# Matching a wanted Young's modulus within crystals of four elements

The goal is a crystal with a Young's modulus of 137.46 GPa. A deviation of up to 8.00 GPa is accepted. There are 12 crystals of four elements to choose from. We calculate them one by one with SevenNet-0 in SevenNet 0.13.0. Earlier calculations provide the volume per atom for each candidate, as listed in the table.

```
candidate   structure  volume per atom (Å³)
HfTi2TaO8        C2/m                 11.61
TaV2MoO8         Cmmm                 11.33
Be6BiAsP2        Fmm2                 15.05
AlAgSeO           R3m                 19.12
LiY3Zn2Pd2       R-3m                 22.38
ZnAg2PbS4       I-42m                 24.34
TiSiPb2O6      P4/mmm                 11.59
Mg2ZnCd3O6         Cm                 14.49
SrTi2SnO6       Fm-3m                 12.29
LiZn5O3F5         R3m                 11.97
Zn2InAgS4       I-42m                 22.62
EuScMn4P4        P2/m                 16.01
```

Earlier work on crystals of four elements shows a trend. A larger volume per atom mostly comes with a lower Young's modulus. The next candidate is chosen with this in mind.

1. We start with Be6BiAsP2. The calculated Young's modulus is 68.21 GPa.
2. This is too low. So a crystal with a smaller volume per atom is next: TaV2MoO8, with a volume per atom of 11.33 Å³. It gives 141.69 GPa.

This is the crystal that was sought.